We look for the biaxial strain in the (110) plane at which Ba2TiSnO6 (Fm-3m) has an electronic permittivity of 5.36 (to within 0.01), using PBE in VASP. Runs can be performed at 0, +0.75, +1.5 and +2.25 %, but not at any intermediate setting.

The first calculation, at 0 %, yields 5.33.

A value that is too low at an end setting leaves only one direction open. Moving that way, we try +1.5 % next and find 5.40.

Fitting a straight line to the last two runs gives about +0.64 %. Running at +0.75 %, the nearest setting, yields 5.36.

This is within the tolerance, so the search ends here after three runs.

The runs are gathered in the table that follows, in the order they were performed.

```
strain (%)	electronic relative permittivity
0	5.33
1.5	5.40
0.75	5.36
```